Tuning the density of AlIn2Sb2As (P3m1) by varying the biaxial strain in the (0001) plane

The question is at which biaxial strain in the (0001) plane the density of AlIn2Sb2As (P3m1) reaches 5.117 g/cm³, within 0.010 g/cm³. I answered it with r2SCAN+rVV10 calculations in VASP. We can run the calculations at 0, +1, +2 and +3 % and at no other setting.

At 0 %, the first calculation gives 5.184 g/cm³.
So far the value is too high. The next setting follows from the fact that stretching a crystal usually lowers its density, which points to +2 %. Its result is 5.044 g/cm³.
A linear estimate from the last two points puts the target near +1.0 %. The closest setting that can be run is +1 %, and it gives 5.112 g/cm³.
The value is acceptably close to 5.117 g/cm³, so no further runs are needed.

All runs mentioned so far are collected below in the order they were run.

```
strain (%)  density (g/cm³)
0                     5.184
2                     5.044
1                     5.112
```